Calculations with SevenNet-0 in SevenNet are used to identify, among 9 crystals that contain sulfur, a crystal with a maximum zone-centre phonon frequency without LO shift of 300 cm⁻¹, within 5 cm⁻¹. Candidates are taken one at a time.

Values of mean nearest-neighbour distance from earlier calculations are available for all candidates and are given below.

<table>
<tr><th>candidate</th><th>mean nearest-neighbour distance (Å)</th></tr>
<tr><td>AlAuS2 (P6_3/mmc)</td><td>2.372</td></tr>
<tr><td>Rb2PbSeSO6 (R-3m)</td><td>1.986</td></tr>
<tr><td>In4CdSb4S (R3m)</td><td>2.774</td></tr>
<tr><td>Cu7HgTe2S6 (P3m1)</td><td>2.295</td></tr>
<tr><td>CaYPS (P4/mmm)</td><td>2.841</td></tr>
<tr><td>SbS2F (P4_2/mmc)</td><td>2.422</td></tr>
<tr><td>ScGa3Ge2S8 (C222)</td><td>2.414</td></tr>
<tr><td>ThCuAgS3 (Cmcm)</td><td>2.477</td></tr>
<tr><td>Zn5CdSe3S3 (Cm)</td><td>2.409</td></tr>
</table>

For crystals that contain sulfur, a larger mean nearest-neighbour distance has in earlier results usually been accompanied by a lower maximum zone-centre phonon frequency without LO shift. The next candidate was selected accordingly.

The first candidate is In4CdSb4S, with a calculated maximum zone-centre phonon frequency without LO shift of 251 cm⁻¹. This result is too low, so a crystal with a smaller mean nearest-neighbour distance is taken next: ThCuAgS3, with 2.477 Å. It gives 299 cm⁻¹. As the result lies within the tolerance, the search ended with this crystal.